**Finding a crystal with a chosen minimum direct gap among crystals of space group P3m1**

Among 16 crystals of space group P3m1, we are looking for one whose minimum direct gap is 0.416 eV, to within 0.040 eV. Each candidate is calculated in turn with LDA in Elk. The atomic positions and cell shapes were relaxed in advance, using rev-vdW-DF2.

We already know the mean atomic mass of all candidates, as the following table shows.

```
candidate   mean atomic mass (u)
HgPbSe2                    141.4
ZnPbSe2                    107.6
Ge2BiSbTe5                 123.8
W2TeSe3                    122.0
Ag2PbSbI                   134.3
ScGe2SbSe5                  78.5
Ge2SbAsTe5                 108.9
ScGe2SbTe5                 105.6
Zr2SeS3                     59.6
WMoTeSe3                   107.4
W4Te5Se3                   134.2
Mo2SeS3                     61.2
W3MoTe4Se4                 122.8
MgPbSe2                     97.4
WMoTe2SeS                  107.7
WMoSe2S2                    83.6
```

Earlier results for crystals of space group P3m1 show that those with a higher mean atomic mass mostly have a smaller minimum direct gap. We use this to guide the choice among the candidates. The first candidate is Mo2SeS3, and its minimum direct gap comes out at 1.280 eV. Too high. The next candidate should have a higher mean atomic mass, so we pick Ge2BiSbTe5, with 123.8 u, and get 0.396 eV. This crystal matches the target of 0.416 eV, so the search ends after two runs.